Which of 13 crystals of three elements has a density of 5.7 g/cm³, to within 0.2 g/cm³? To answer this, candidates are calculated one after another with SevenNet-l3i5 in SevenNet 0.13.0.

The candidates are listed below together with their mean atomic mass, which is known beforehand.

| candidate | mean atomic mass (u) |
|---|---|
| Ca3SiN (Pm-3m) | 32.47 |
| Al7GaN8 (P3m1) | 23.17 |
| CoNiSi (Pnma) | 48.57 |
| In5As4N (Cm) | 88.78 |
| Ru2SiGe (Heusler) | 75.71 |
| Ru4SiGe3 (R3) | 81.28 |
| CrAgS2 (R3m) | 56.00 |
| NiIrGe (P4/nmm) | 107.85 |
| Ga3AsP2 (P3m1) | 57.67 |
| Ba2ZrO4 (I4/mmm) | 61.41 |
| AlB2N3 (Imm2) | 15.10 |
| Si2GeSn (P3m1) | 61.88 |
| GePb2C (R3m) | 124.76 |

Since earlier results for crystals of three elements show a higher density mostly where the mean atomic mass is higher, the candidates are chosen with this in view.

The search begins with Ca3SiN, which gives 2.4 g/cm³. This is too low, so a crystal with a higher mean atomic mass is taken next. The choice is Si2GeSn, with a mean atomic mass of 61.88 u, and it gives 4.2 g/cm³. A linear estimate from the two latest results gives a mean atomic mass of approximately 86.39 u. Of the candidates not yet calculated, In5As4N lies nearest at 88.78 u, and it yields 5.6 g/cm³. Accordingly, this is the crystal sought, and the search is concluded.